### Screening crystals of three elements by longitudinal speed of sound: a guide for beginners

This search asks which of 14 crystals of three elements reaches a longitudinal speed of sound of 6.416 km/s, with a tolerance of 0.200 km/s. The calculations use MACE-MPA-0 in MACE and treat the candidates one by one. For each candidate we also know the mean nearest-neighbour distance from previous calculations. These values are collected in the following table.

```
candidate          mean nearest-neighbour distance (Å)
Sc5InN6 (P-3m1)                                 2.2622
Ta5CoMo4 (P4/mmm)                               2.7648
NiPtMo (Imm2)                                   2.6691
Si7GeC8 (R3m)                                   1.9050
Ge4TeS3 (Pm-3m)                                 2.8047
In3AgAu (C2)                                    2.8814
Hf3NbO8 (P2/m)                                  2.0861
Ca4SbAs (I4mm)                                  3.1136
MnFe2Ni5 (C222)                                 2.4929
Fe3Ni5Pt4 (Pmmm)                                2.6005
HfTi3Se8 (C2/m)                                 2.5425
MgHfO3 (Cmce)                                   2.0794
FeNiB (Ima2)                                    2.1308
CoPd2Si6 (Immm)                                 2.3662
```

Earlier results for crystals of three elements show that those with a larger mean nearest-neighbour distance mostly have a lower longitudinal speed of sound, and we can use this to guide our choice.

To get started, we calculate Ta5CoMo4 and obtain 5.075 km/s. Since the result is too low, the next candidate should have a smaller mean nearest-neighbour distance. HfTi3Se8, at 2.5425 Å, gives 3.922 km/s. For HfTi3Se8 the rule of thumb fails, since the value moved away from the target. We keep in mind that the mean nearest-neighbour distance is not all that counts and continue. Since the result is too low, the next candidate should have a smaller mean nearest-neighbour distance. Hf3NbO8, at 2.0861 Å, gives 6.293 km/s. Since this result falls within the tolerance, we have found the crystal that matches 6.416 km/s, after three runs.